Worked exercise: finding the thickness of a hydrogen-capped film with (110) faces that gives SiGe (zinc blende) a chosen band gap

We want the thickness of a hydrogen-capped film with (110) faces at which SiGe (zinc blende) has a band gap of 0.67 eV. A deviation of up to 0.04 eV is acceptable. The calculations use PBEsol in VASP 6.6.1. Before these calculations, all structures had been relaxed with r2SCAN. Only the settings 4, 9.9, 15.9 and 21.8 Å are available for the calculations.

A first calculation at 9.9 Å yields 0.97 eV.

That is too high. A single point does not show the trend. A run at 4 Å gives 2.08 eV.

Going that way made things worse. So we go the other way, to 21.8 Å, and obtain 0.65 eV.

The value matches the target within the tolerance. The search is complete after three runs.

The next table summarizes the runs described so far. They are listed in the order in which they were carried out.

| thickness (Å) | band gap (eV) |
|---|---|
| 9.9 | 0.97 |
| 4 | 2.08 |
| 21.8 | 0.65 |